The question was which of 15 crystals of space group P4/mmm that contain molybdenum comes to an elastic constant C11 of 345.08 GPa, within 8.00 GPa. I calculated the elastic constant C11 one candidate at a time with PET-OMAD-S in UPET.

Earlier calculations give the volume per atom for every candidate, and I have collected these in the following table.

| candidate | volume per atom (Å³) |
|---|---|
| HfMoN2 | 10.6 |
| TiRu2Mo | 14.2 |
| ZrMoN2 | 10.7 |
| AlRh2Mo | 13.7 |
| TiMoN2 | 9.6 |
| PtWMo2 | 15.2 |
| TaMoN2 | 10.2 |
| WMoSi4 | 13.3 |
| Ta5W4Mo | 16.5 |
| TiRu6Mo | 13.8 |
| AlMoN2 | 9.3 |
| Ti2RuMo | 14.7 |
| TiTaW2Mo4 | 15.6 |
| TiTa4Mo5 | 16.1 |
| TaMo3 | 15.8 |

Among crystals of space group P4/mmm that contain molybdenum, a larger volume per atom has mostly gone with a lower elastic constant C11 in earlier results, which helped decide which candidate to try.

My first choice was TiRu6Mo, and its elastic constant C11 turned out to be 383.58 GPa.

Since the result was above the target, I moved to PtWMo2, with a larger volume per atom of 15.2 Å³, and got 377.87 GPa.

Being too high, the result pointed to a crystal with a larger volume per atom. That was TiTa4Mo5, at 16.1 Å³, with a result of 292.25 GPa.

From a straight line through the last two results I estimated a volume per atom of about 15.5 Å³, and TiTaW2Mo4, at 15.6 Å³, was the closest one still untried. Its result was 341.28 GPa.

That matches 345.08 GPa, so this crystal is the one the search was after.